## Finding the biaxial strain in the (001) plane at which TaWMo2 (P2/m) reaches a target strain normal to the plane

Calculations with r2SCAN in VASP are used to find the biaxial strain in the (001) plane at which the strain normal to the plane of TaWMo2 (P2/m) equals 1.9 % to within 0.2 %. Only the settings -2, -1, +1 and +2 % were available for the runs.

A first run is made at +2 % and gives -1.8 %. It is known that a crystal that is stretched in a plane usually gets thinner across it. With the present value too low, the next run therefore uses -1 %, which yields 0.9 %. According to a linear estimate from the last two runs, the target lies near -2.1 %. The closest available setting, -2 %, gives 2.0 %. Here the tolerance is met, and the search stops after three runs in total.